The question is which of 13 crystals of 5 elements has a formation energy of -2.94 eV/atom, to within 0.09 eV/atom. The formation energy is calculated for one candidate at a time with the unnamed code at the PBEsol level. From earlier work, the mean nearest-neighbour distance is available for each of the candidates, and is collected in the following table.

| candidate | structure | mean nearest-neighbour distance (Å) |
|---|---|---|
| ScZn2Al2InO8 | C2/m | 1.964 |
| Al4In2Sb4AsP | Cm | 2.597 |
| Ni2Pt4IrRuSi8 | Cm | 2.366 |
| YScIn4As5N | P3m1 | 2.521 |
| Al2In4Sb2PN3 | Pm | 2.228 |
| GaCd2AgSe3S | Cm | 2.426 |
| Ti3Al3CoIr2Ru3 | Imm2 | 2.568 |
| CdCu2PbTeS3 | Cm | 2.380 |
| TiNbAl5Cu2Rh5 | P4mm | 2.571 |
| ZrTiGePbO6 | Pmm2 | 1.987 |
| Ga2In2Bi2SbAs | R3m | 2.695 |
| Sr2ScMnO5F | Pmmm | 2.069 |
| PdPt3Te2Se2S4 | P1 | 2.338 |

Earlier results for crystals of 5 elements show that those with a larger mean nearest-neighbour distance mostly have a higher formation energy, and this guides the choice of candidate.

1. The first candidate is TiNbAl5Cu2Rh5, whose formation energy comes out at -0.73 eV/atom.
2. This is too high, so a crystal with a smaller mean nearest-neighbour distance is taken next: Sr2ScMnO5F, whose mean nearest-neighbour distance is 2.069 Å. It gives -2.89 eV/atom.

The target of -2.94 eV/atom is matched to within the tolerance, and the search among the crystals stops here.